Going through crystals of space group Cm to hit a chosen maximum zone-centre phonon frequency without LO shift

Goal: find, among 13 crystals of space group Cm, a crystal with a maximum zone-centre phonon frequency without LO shift of 758 cm⁻¹, within 30 cm⁻¹. We run PBEsol in VASP on one candidate at a time.

For guidance, this is the known mean atomic mass of each candidate:

| candidate | mean atomic mass (u) |
|---|---|
| InBN2 | 38.4 |
| Sc2AlGaO6 | 28.3 |
| Al2CdSnSb4 | 96.5 |
| ScAlIn2N4 | 44.7 |
| Ga3SbAsP | 72.8 |
| YSc2InN4 | 43.7 |
| LuGaO3 | 58.5 |
| MgSiO3 | 20.1 |
| Al3Ga2P4N | 35.8 |
| MgZnCdO3 | 41.7 |
| AlIn2SbAs2 | 88.0 |
| KPH2SeO3 | 24.9 |
| ScAl3O6 | 22.2 |

In crystals of space group Cm, the trend from earlier results is that the maximum zone-centre phonon frequency without LO shift is mostly lower where the mean atomic mass is higher. We'll let that guide the choice.

Starting with Al3Ga2P4N, the result is 612 cm⁻¹. Too low. Next is Sc2AlGaO6, whose mean atomic mass is lower at 28.3 u, and it gives 760 cm⁻¹. That's within the tolerance of the target, so we have found our crystal.